We search for the share of Al replaced by Cu that brings the bulk modulus of Al (fcc) to 126.2 GPa within 4.0 GPa, using r2SCAN in the unnamed code. The setup permits calculations at 0, 25, 50, 75 and 100 % and at no other settings.

The search begins at 0 %, which gives 91.9 GPa.

The first run takes the outermost setting and undershoots the target. With settings available on one side only, 50 % comes next and produces 127.7 GPa. That meets the target of 126.2 GPa within the tolerance, and the search stops.